Here the task was to find, among 16 crystals of space group Cmm2, a crystal with a density of 5.662 g/cm³ (tolerance 0.300 g/cm³). We worked through them one by one with PET-OMAD-S calculations in UPET. We already had the mean atomic mass for each candidate, as the table below shows.

| candidate | mean atomic mass (u) |
|---|---|
| Ta2Nb2CN3 | 75 |
| Sc3Al3Ga2N8 | 29 |
| Sc3Al3Ga2As8 | 60 |
| Y2Sc3In3N8 | 48 |
| Sc3Al3Ga2P8 | 38 |
| Nb2Cd3Sb2P2 | 92 |
| NbSi3Ge2C2 | 43 |
| Mg2Cd2TeSeS2 | 68 |
| NbMo | 94 |
| SiGe2PbO8 | 42 |
| Si3Ge2PbC2 | 58 |
| WTeSe3O3 | 75 |
| Mg3Sb2As2P2 | 59 |
| Zn3CdTe2Se2 | 90 |
| TiTaWMo | 127 |
| YNb5VSn6 | 101 |

We relied on a trend from earlier results for crystals of space group Cmm2: a higher mean atomic mass mostly came with a higher density. The search began with WTeSe3O3, at 4.667 g/cm³. To bring the value up, the next pick had a higher mean atomic mass. It was Zn3CdTe2Se2, whose mean atomic mass was 90 u, and the result was 5.641 g/cm³. This was the crystal we wanted, so we stopped there.